Which of the single layers has the wanted electron affinity

The question here is which of 15 single layers has an electron affinity of 2.633 eV, within 0.100 eV. The electron affinity is calculated with HSE06 in the unnamed code, one candidate at a time. The atomic positions and cell shapes were taken from a prior relaxation with PBE.

The table below lists the band gap of each candidate, taken from earlier calculations.

| candidate | band gap (eV) |
|---|---|
| Ga3AlN4 | 3.615 |
| MnZnCl4 | 4.583 |
| ZrSeS | 1.264 |
| Sc2SnTe4 | 1.110 |
| AlN | 4.003 |
| PtSe2 | 1.960 |
| SnBi2Te4 | 1.115 |
| Hf4PtSe2S8 | 1.720 |
| ZnGe2O3 | 3.050 |
| MnBr2 | 4.178 |
| MgZnCl4 | 6.043 |
| Zr2TiSe6 | 0.859 |
| SnSeS | 1.550 |
| GeSeS | 0.639 |
| GaN | 3.406 |

Among single layers, a larger band gap has mostly gone with a smaller electron affinity in earlier results. We use this to pick the next candidate.

Starting with SnBi2Te4, we obtain 4.337 eV. The result lies above the target, so the search moves to a larger band gap. GaN, at 3.406 eV, gives 2.595 eV. That matches the target of 2.633 eV, so this crystal is the one sought.